At which biaxial strain in the (11-20) plane does the density of MoTe2 (P6_3/mmc) reach 7.19 g/cm³, within 0.02 g/cm³? Calculations with rVV10 in the unnamed code can answer this. Runs were possible at a fixed set of settings only. These were -0.75, 0, +0.75 and +1.5 %.

The first run is at 0 %. It gives 7.31 g/cm³. The current value is too high. Here the physics helps, since stretching a crystal usually lowers its density. The next setting is therefore +1.5 %. It gives 7.14 g/cm³. Fitting a straight line to the last two runs gives about +1.06 %. So the next run is at +0.75 %. It gives 7.22 g/cm³. No setting hits the target. +0.75 % and +1.5 % sit next to each other, and their results bracket 7.19 g/cm³. Both miss by more than the tolerance allows. +0.75 % comes closest, at 7.22 g/cm³. Drawing a straight line between them puts the target near +1.03 %.